Which of 8 crystals of space group P-43m has a transverse speed of sound of 8.1 km/s, within 0.3 km/s? We calculate the transverse speed of sound for one candidate at a time, using PBEsol in GPAW.

Before we begin, it helps to see what is known. Earlier calculations give the following mean nearest-neighbour distances for the candidates.

```
candidate  mean nearest-neighbour distance (Å)
ZnCd3Se4                                  2.52
Tl4SnS4                                   2.74
Al3InAs4                                  2.49
SiC7                                      1.63
Rb4SnS4                                   2.82
Al3InN4                                   1.94
Cd4SeS3                                   2.54
Al3InP4                                   2.40
```

In earlier results for crystals of space group P-43m, crystals with a larger mean nearest-neighbour distance mostly show a lower transverse speed of sound. The choice of candidate follows this trend. We start the search with ZnCd3Se4 and obtain 1.8 km/s. Too low. To bring the value up, we move to a smaller mean nearest-neighbour distance. The next candidate is SiC7 with 1.63 Å, and it gives 10.0 km/s. From the last two points, a straight line gives a mean nearest-neighbour distance of about 1.84 Å for the target. We pick Al3InN4, whose mean nearest-neighbour distance of 1.94 Å is nearest, and obtain 4.6 km/s. No crystal turned up this time. Taken together, the results and the search rule point to a mean nearest-neighbour distance between 1.63 Å and 1.94 Å. Yet every candidate still untried lies outside that interval. So the search closes here, and the best result remains that of SiC7, with 10.0 km/s.